# Crystals that contain phosphorus with a given band gap

The search seeks, among 13 crystals that contain phosphorus, one with a band gap of 1.492 eV to within 0.080 eV, calculating each candidate in turn with r2SCAN in GPAW. The crystal structures were relaxed beforehand with PBEsol.

The table lists the known mean atomic mass of every candidate.

| candidate | mean atomic mass (u) |
|---|---|
| TaP (WC type) | 105.96 |
| GaIn3P4 (R3m) | 67.26 |
| Al2Ga2AsP3 (Pm) | 45.16 |
| AlGa3SbAs2P (Pm) | 67.34 |
| Li4PCl (R-3m) | 15.70 |
| GaAsP2Se6 (P2_1) | 68.04 |
| Ga6In6SbAs2P9 (Pm) | 69.07 |
| ZnGaPS (R3m) | 49.53 |
| In2SbP (R3m) | 95.59 |
| Al4GaP5 (I-4) | 33.25 |
| AlGa2As2P (P3m1) | 57.87 |
| Ga2AsP (F-43m) | 61.34 |
| GaInAsP (R3m) | 72.61 |

The choice is guided by earlier results for crystals that contain phosphorus, in which the band gap is mostly smaller where the mean atomic mass is higher.

The first calculation, of GaIn3P4, yields 0.936 eV. Too low, so the search turns to a lower mean atomic mass, choosing Al2Ga2AsP3 (45.16 u), which gives 1.603 eV. The last two results, joined by a straight line, point to a mean atomic mass near 48.84 u. Among those left, ZnGaPS at 49.53 u is closest, and it gives 2.311 eV. The value for ZnGaPS runs against the expected trend, and mean atomic mass alone does not determine the outcome. To lower the result, Ga2AsP, with a higher mean atomic mass of 61.34 u, is calculated next: 1.476 eV. It is thus the crystal sought, found after four runs.